At which biaxial strain in its plane does the band gap of GaS (single layer) reach 2.4 eV, within 0.1 eV? We answer this with r2SCAN+D4 calculations in VASP. Keep in mind that runs exist for -1.2, 0, +1.2 and +2.4 % only.

At 0 %, the first calculation gives 3.0 eV. The result is too high, but a single run cannot tell us which way to move. A second run at +1.2 % gives 2.7 eV. Fitting a straight line through the last two runs gives about +2.4 % for the target. The next run is therefore at +2.4 %, the nearest available setting, and gives 2.4 eV. This lies within the tolerance of the target, so no further runs are needed.